Finding the biaxial strain in the (100) plane that gives HfCdSi2O7 (C2) the wanted density

This part concerns HfCdSi2O7 (C2). Using PBEsol calculations in VASP, I search for the biaxial strain in the (100) plane at which its density is 5.822 g/cm³, give or take 0.007 g/cm³. My runs are restricted to -2.4, -1.6, -0.8 and 0 %.

My first calculation was at 0 %. The result is 5.678 g/cm³. The value so far was too low. Since stretching a crystal usually lowers its density, I moved to −0.8 %, on the side this points to, and obtained 5.726 g/cm³. A straight line through the last two runs reaches the target at about −2.40 %. The nearest available setting is −2.4 %, which gives 5.822 g/cm³. This is within the tolerance, so I stopped the search after three runs.